Selecting from crystals of space group P-3m1 that contain molybdenum by Young's modulus

Problem: which of the 10 crystals of space group P-3m1 that contain molybdenum has a Young's modulus of 276.0 GPa, to within 10.0 GPa? The Young's modulus is calculated with PBEsol in the unnamed plane-wave code, one candidate at a time.

We begin with the mean nearest-neighbour distance of each candidate, known from earlier calculations.

| candidate | mean nearest-neighbour distance (Å) |
|---|---|
| WMo3N4 | 2.15 |
| TiAlMoC | 2.26 |
| TiMo3N4 | 2.14 |
| TaMo3N4 | 2.16 |
| Zr3Mo3C2N4 | 2.23 |
| WMoN2 | 2.16 |
| V3MoC2 | 2.02 |
| VMo3N4 | 2.12 |
| TaMoC2 | 2.22 |
| TaMo2 | 2.73 |

Earlier results suggest that, for crystals of space group P-3m1 that contain molybdenum, a larger mean nearest-neighbour distance usually comes with a lower Young's modulus, so we choose accordingly.

The calculation for WMoN2, taken first, gives 618.6 GPa.

Since the value exceeds the target, we choose a larger mean nearest-neighbour distance: TiAlMoC (2.26 Å), which gives 309.2 GPa.

Too high. We therefore take TaMo2, whose mean nearest-neighbour distance is larger (2.73 Å), and obtain 280.9 GPa.

This crystal therefore meets the requirement, which ends the search.